# Finding the biaxial strain in its plane at which WS2 (single layer) reaches a target film height

The question is at which biaxial strain in its plane the film height of WS2 (single layer) reaches 3.07 Å, within 0.01 Å. This can be answered with calculations using r2SCAN in VASP 6.6.1. Runs can be set up at 0, +1, +2 and +4 %, but not at any setting other than these.

A first run at +4 % comes out at 3.03 Å. The first run used a setting at one end of the range, and its value came out too low. That leaves only the settings on one side, so the next run uses +1 %. It gives 3.10 Å. A linear estimate based on the last two runs suggests +2.3 %. The closest setting is +2 %, and the calculation there gives 3.07 Å. This result is close enough to 3.07 Å, and the search ends after three runs.